Problem: which of the 12 crystals that contain palladium has a maximum atomic spin moment of 2.8 μB, to within 0.1 μB? The maximum atomic spin moment is calculated with PBE in VASP, one candidate at a time. We begin with the mean nearest-neighbour distance of each candidate, known from earlier calculations.

```
candidate,mean nearest-neighbour distance (Å)
Fe2Co2NiPd3 (P2/m),2.577
FeCoPd2 (I-4m2),2.673
Fe3Pd (C2/m),2.466
CoPd (P-3m1),2.527
MnFePd (Cm),2.532
Fe3Pd2 (P4/mmm),2.618
Co2Ni2PdPt3 (Pmm2),2.606
CoNi2Pd (R3m),2.503
Co3Ni3Pd2 (Pm),2.503
FePd3B2 (Fmm2),2.294
Ni3Pd2 (I4/mmm),2.528
EuPdPtAs2 (P4/nmm),2.674
```

Earlier results for crystals that contain palladium show that those with a larger mean nearest-neighbour distance mostly have a larger maximum atomic spin moment. This guides the choice. First, Fe3Pd: 2.4 μB. The result is too low, so a crystal with a larger mean nearest-neighbour distance comes next: CoNi2Pd, with a mean nearest-neighbour distance of 2.503 Å. It gives 1.8 μB. CoNi2Pd does not follow the rule of thumb: its result lies further from the target. Other factors besides the mean nearest-neighbour distance matter, and we continue. Since the value falls short of the target, we choose a larger mean nearest-neighbour distance: Fe2Co2NiPd3 (2.577 Å), which gives 3.0 μB. From the last two results, a straight line places the target at about 2.565 Å in mean nearest-neighbour distance. We take MnFePd (2.532 Å) and obtain 2.8 μB. We have found the crystal matching 2.8 μB, after four runs.